**Reaching a target effective hole mass in MgV2O6 (C2/m) by adjusting the strain along [100] under uniaxial stress**

The question here is at which strain along [100] under uniaxial stress the effective hole mass of MgV2O6 (C2/m) reaches 3.26 mₑ, within 0.02 mₑ. We answer it with PBEsol calculations in VASP 6.6.1. The available settings are limited to -1.6, -0.8, 0, +0.8 and +1.6 %.

The first run, at 0 %, gives 3.44 mₑ. Since the value is too high and one run shows no direction, we add a run at −0.8 %. It comes out at 3.68 mₑ.

A straight line through the last two runs reaches the target at about +0.60 %. The nearest setting available is +0.8 %, which gives 3.26 mₑ. This lies within the tolerance around the target of 3.26 mₑ, and the search stops after three runs.